### A crystal with a set maximum zone-centre phonon frequency without LO shift, sought among crystals of three elements

Among 11 crystals of three elements, we seek one with a maximum zone-centre phonon frequency without LO shift of 324.0 cm⁻¹ (within 7.0 cm⁻¹). Candidates are calculated singly, with PET-OMat-S+D3(BJ) in UPET 0.3.1, until one meets this. For each candidate, the mean nearest-neighbour distance is already known from previous calculations. These values are collected below.

| candidate | structure | mean nearest-neighbour distance (Å) |
|---|---|---|
| MgAl2Se4 | R-3m | 2.40 |
| Sc2Zn2S5 | P-3m1 | 2.50 |
| Ga2TeSe | P-6m2 | 2.52 |
| AgAuBr2 | P3m1 | 2.76 |
| LiAlI4 | P-4m2 | 2.69 |
| AlInSe3 | R3c | 2.56 |
| ZnCdSe2 | P3m1 | 2.51 |
| InBiSe3 | C2/m | 2.77 |
| Al4GaAs5 | Imm2 | 2.45 |
| GaInS2 | P6_3mc | 2.45 |
| NaNdS2 | R-3m | 2.85 |

The choice is guided by earlier results for crystals of three elements, in which those with a larger mean nearest-neighbour distance mostly have a lower maximum zone-centre phonon frequency without LO shift.

We start with MgAl2Se4. Its maximum zone-centre phonon frequency without LO shift is 461.8 cm⁻¹.

As the result lies above the target, the next choice is LiAlI4, with a larger mean nearest-neighbour distance of 2.69 Å. It gives 320.2 cm⁻¹.

Since this agrees with 324.0 cm⁻¹, the crystal sought has been found, after two runs.